Screening films that contain tungsten for a chosen surface energy

Which of these 10 films that contain tungsten has a surface energy of 3.335 J/m², within 0.100 J/m²? To answer that, the candidates were calculated one at a time with PBEsol in the unnamed code. Here is the mean nearest-neighbour distance of each candidate, taken from earlier calculations:

| candidate | crystal structure | film | mean nearest-neighbour distance (Å) |
|---|---|---|---|
| Al4CuW(110) | Cmme | 4.5 Å | 2.496 |
| TiWO4(100) | Imm2 | 6.0 Å | 1.827 |
| CaWO4(101) | I4_1/a | 4.7 Å | 1.853 |
| Ta2NbW5(100) | I4/mmm | 9.0 Å | 2.699 |
| WO2(001) | rutile | 9.3 Å | 1.950 |
| VWN2(100) | Imm2 | 5.6 Å | 2.009 |
| WMo(010) | Pmm2 | 11.1 Å | 2.659 |
| TaWMo(100) | Fmm2 | 4.8 Å | 2.526 |
| CrW2MoN4(010) | Cm | 7.1 Å | 2.036 |
| W2CO(11-20) | P3m1 | 4.4 Å | 1.967 |

A helpful pattern from earlier work on films that contain tungsten is that those with a larger mean nearest-neighbour distance mostly have a higher surface energy. We can use that to decide which candidate to try.

The first candidate is Al4CuW(110), and its surface energy comes out at 1.548 J/m². That is too low, so the next candidate should have a larger mean nearest-neighbour distance: Ta2NbW5(100), with a mean nearest-neighbour distance of 2.699 Å. It gives 3.244 J/m². This crystal is the answer, since its result is within the tolerance of the target.